### Finding a suitable minimum direct gap among crystals of space group C2/m

One by one, 9 crystals of space group C2/m are calculated with r2SCAN in GPAW 26.7.0, with the goal of finding a minimum direct gap of 1.21 eV within 0.10 eV. The formation energy of every candidate is already known from earlier calculations and is collected below.

<table>
<tr><th>candidate</th><th>formation energy (eV/atom)</th></tr>
<tr><td>Pb8Se5S3</td><td>-0.6738</td></tr>
<tr><td>AlGaSe3</td><td>-0.7766</td></tr>
<tr><td>Ge4TeSeS2</td><td>-0.0938</td></tr>
<tr><td>Ta2O5</td><td>-2.9264</td></tr>
<tr><td>AlGaS3</td><td>-1.0136</td></tr>
<tr><td>YSc2N3</td><td>-2.0689</td></tr>
<tr><td>Mg5ZnO6</td><td>-2.7245</td></tr>
<tr><td>ZrTiO4</td><td>-3.4717</td></tr>
<tr><td>CdCu2SnO4</td><td>-1.1708</td></tr>
</table>

Within crystals of space group C2/m, earlier results link a higher formation energy to a smaller minimum direct gap in most cases, which offers a guide for the search.

A first calculation on AlGaS3 yields 2.07 eV. As the value is too high, the next candidate should have a higher formation energy. For Ge4TeSeS2, with -0.0938 eV/atom, the calculation gives 0.22 eV. Drawing a straight line through the two most recent results, the target corresponds to a formation energy of roughly -0.5860 eV/atom. Of the candidates left, Pb8Se5S3 (-0.6738 eV/atom) is nearest, and its result is 0.61 eV. Since the value is too low, we move to a crystal with a lower formation energy, namely AlGaSe3 at -0.7766 eV/atom. Its result is 0.78 eV. After four runs, the search closes without finding the crystal it was looking for. Judging from the results and the guiding rule, that crystal should have a formation energy somewhere between -1.0136 eV/atom and -0.7766 eV/atom, yet no remaining candidate lies in this interval. The nearest value obtained was 0.78 eV, for AlGaSe3.